### Tuning the volume per atom of Si (P6_3/mmc) by share of Si replaced by Sn

The aim is to find the share of Si replaced by Sn that brings the volume per atom of Si (P6_3/mmc) to 22.21 Å³, to within 0.60 Å³. Calculations use PET-MAD-S 1.6 in UPET. We can run at 0, 12.5, 50, 75 and 100 % only.

A first run at 75 % returns 31.26 Å³. This lies above the target. A second run at 100 % sets the direction and gives 35.54 Å³. A straight line through the last two runs reaches the target at about 22 %. The nearest available setting is 12.5 %, which gives 21.83 Å³. This lies within the tolerance of the target, so the search ends after three runs.